Question: which of 11 crystals of space group I-42d has an effective hole mass of 1.63 mₑ, within 0.06 mₑ? Method: GLLB-SC in GPAW 26.7.0, one candidate per run. The crystal structures had been relaxed with PBEsol before these calculations.

Earlier calculations provide these values of the band gap:

```
candidate  band gap (eV)
CuBS2                3.1
ZnGeP2               1.9
BeSiAs2              1.7
LiPN2                6.7
LiAlTe2              3.9
MgSnN2               2.4
CuPN2                3.8
CO2                 11.8
GaAgTe2              0.8
ZnSiP2               2.2
CdGeP2               1.6
```

The choice is guided by earlier results for crystals of space group I-42d. In these, a larger band gap mostly comes with a larger effective hole mass.

The first run is for MgSnN2. Its effective hole mass is 0.55 mₑ.

Below the target. The search turns to LiPN2, whose band gap is 6.7 eV, a larger value. Its result is 1.34 mₑ.

Too low. CO2 is chosen next for its larger band gap of 11.8 eV. The result is 1.63 mₑ.

The crystal meets the target. No further candidates are needed.